# A computational search of crystals of space group Cm for a specified band gap

We search 11 crystals of space group Cm for one with a band gap of 0.94 eV to within 0.10 eV, computing each candidate in turn with PW91 in GPAW. Prior relaxation of the structures used PBEsol. The table lists each candidate with its known mean atomic mass.

```
candidate       mean atomic mass (u)
ZrCu                              77
Al5GaSb4P2                        63
Y3AlO6                            39
HfTiW2N4O4                        60
HfTa3NbC5                         87
ZrHfW2N4O4                        63
Zn3Al2GaIn3O12                    41
Zr4Te3SeS4                        80
In2SiGeO7                         40
AlIn2Sb2P                         89
Zn3AlGa2In3O12                    43
```

Guided by earlier results for crystals of space group Cm, in which the band gap is mostly smaller where the mean atomic mass is higher, the search proceeds accordingly.

First, ZrCu is calculated, yielding 0.00 eV. Too low: the next candidate needs a lower mean atomic mass. Al5GaSb4P2, at 63 u, yields 0.51 eV. Since the value lies below the target, we choose HfTiW2N4O4, a crystal with a lower mean atomic mass (60 u). It returns 0.99 eV. This crystal meets the target of 0.94 eV within the tolerance, so the search stops here.